The task is to find the strain along [001] under uniaxial stress that brings the density of HfC (rock salt) to 12.545 g/cm³ within 0.006 g/cm³. To this end, calculations were performed with SevenNet-l3i5 in SevenNet. Only the settings 0, +0.5, +1 and +1.5 % are open to calculation in the present work.

The initial run was made at 0 % and produced 12.581 g/cm³.

It is established that stretching a crystal usually lowers its density. Given that the value so far is too high, the next setting to examine is +0.5 %, and its result is 12.541 g/cm³.

The search is therefore complete, having required two runs in total.